Among 13 crystals that contain gallium, we look for an elastic constant C44 of 104.73 GPa, to within 3.00 GPa, running PET-OMat-S in UPET for one candidate after another. Known values of the volume per atom, from earlier calculations, for each candidate:

```
candidate    structure  volume per atom (Å³)
AgGaS2           I-42d                 22.11
Ti6AlGaC2       P4/mmm                 14.51
AlGaBN3           P3m1                  9.48
AlGa5N6             R3                 11.56
Ga2NiTe4         P-42m                 29.66
AlGaBi2           P3m1                 33.82
Ga3In3Sb2P4       P3m1                 26.63
MnGa2Cu         P4/mmm                 13.53
Ga2Cu2Pt           R3m                 14.42
Ga2CS             P3m1                 16.50
ZrGaIr4          F-43m                 16.76
LiGa2Ru        Heusler                 13.97
YAl2GaN4          P3m1                 12.69
```

Earlier results for crystals that contain gallium show that those with a larger volume per atom mostly have a lower elastic constant C44. This guides the choice.

1. First up: MnGa2Cu, with an elastic constant C44 of 47.85 GPa.
2. Below target, so the search moves to a smaller volume per atom: AlGaBN3 at 9.48 Å³ gives 104.06 GPa.

The search ends here, after two runs: this crystal meets the target, 104.73 GPa.